For Sc5InN6 (C2/m), the aim is to find the biaxial strain in the (100) plane at which the mean nearest-neighbour distance comes to 2.225 Å within 0.001 Å. Calculations with PET-OMat-S, carried out in UPET, settle the matter. Runs are possible at no settings other than -1, -0.5, 0, +0.5 and +1 %, so the question can be answered only to within the spacing of this set.

The first run, at 0 %, gives 2.240 Å. It is known that stretching a crystal usually moves its atoms apart. With the current value too high, this fixes the side on which the search must continue, and the run with −0.5 % returned 2.233 Å. On a linear estimate based on the last two runs the target lies at roughly −1.07 %. Of the settings available, −1 % comes closest, and there the result is 2.225 Å. This meets the target 2.225 Å within the tolerance, which concludes the search after three runs.

The table below summarises the full sequence of runs just described, from the first to the last.

```
strain (%)	mean nearest-neighbour distance (Å)
0	2.240
-0.5	2.233
-1	2.225
```